The aim is to find, among 11 crystals that contain oxygen, one with a longitudinal speed of sound of 6.775 km/s, to within 0.100 km/s. The longitudinal speed of sound is calculated with r2SCAN in VASP, one candidate at a time.

The table sets out the volume per atom of every candidate, as known from earlier calculations.

| candidate | structure | volume per atom (Å³) |
|---|---|---|
| TaNbIn2O8 | P2 | 12.142 |
| Ba2BiPO6 | Fm-3m | 13.561 |
| V2Cd2O7 | C2/m | 14.184 |
| MoPbO3 | cubic perovskite | 12.787 |
| Mg4SiSnO8 | F-43m | 10.352 |
| Ti2SnPbO6 | I4mm | 13.285 |
| GeO2 | P3_121 | 13.720 |
| Ba2TiMoO6 | Fm-3m | 12.998 |
| Mg2Al3GaO8 | R-3m | 9.662 |
| Nb2GaInO8 | P2 | 11.389 |
| HfGeO4 | P-42_1m | 10.878 |

Among crystals that contain oxygen, a larger volume per atom has mostly gone with a lower longitudinal speed of sound in earlier results. The choice follows this.

The first candidate is Mg4SiSnO8, with a longitudinal speed of sound of 8.205 km/s. As the value is above the target, V2Cd2O7 is chosen next for its larger volume per atom of 14.184 Å³. It yields 5.395 km/s. By a linear estimate, the target corresponds to a volume per atom of about 12.302 Å³. Of the remaining candidates, TaNbIn2O8 is closest at 12.142 Å³. Its result is 6.270 km/s. A linear estimate from the last two results places the target near a volume per atom of 10.963 Å³. The closest remaining candidate is HfGeO4, at 10.878 Å³, which gives 7.061 km/s. The straight line through the two latest results meets the target at a volume per atom near 11.335 Å³. The next candidate, Nb2GaInO8 (11.389 Å³), returns 6.936 km/s. Search closed without a match. On the results so far and the rule guiding the search, the wanted crystal should have a volume per atom between 11.389 Å³ and 12.142 Å³, but none of the untried candidates falls within that range. The nearest result was that of Nb2GaInO8, at 6.936 km/s.